To find the biaxial strain in the (100) plane at which the volume per atom of TiNi3Ru3W (Pmm2) comes to 13.39 Å³ (within 0.02 Å³), I ran PET-OMat-S calculations in UPET. Keep in mind that calculations could only be done for 0, +1.5, +3 and +4.5 %.

At 0 %, the first calculation comes out at 13.10 Å³. The value so far is too low. Since stretching a crystal usually gives it more volume, the next setting to try is +1.5 %, which gave 13.25 Å³. Drawing a straight line through the last two points puts the target near +2.9 %. At +3 %, the closest setting available, the result is 13.39 Å³. Close enough: the result is within tolerance, and three runs were needed in total.

For reference, this table lists every run from the steps above, in order.

```
strain (%)  volume per atom (Å³)
0                          13.10
1.5                        13.25
3                          13.39
```